At which biaxial strain in the (001) plane does the density of Sn2TeSe (Amm2) reach 5.99 g/cm³, within 0.03 g/cm³? Calculations with PBE+rVV10L in VASP 6.6.1 answer this. The data set covers -3, -1.5, 0, +1.5 and +3 % and no other settings.

The first run, at 0 %, gives 6.31 g/cm³.

The last value was too high. It is known that stretching a crystal usually lowers its density. The next run therefore uses +3 %, and the result is 5.99 g/cm³.

This matches the target of 5.99 g/cm³ within the tolerance. The search stops after two runs.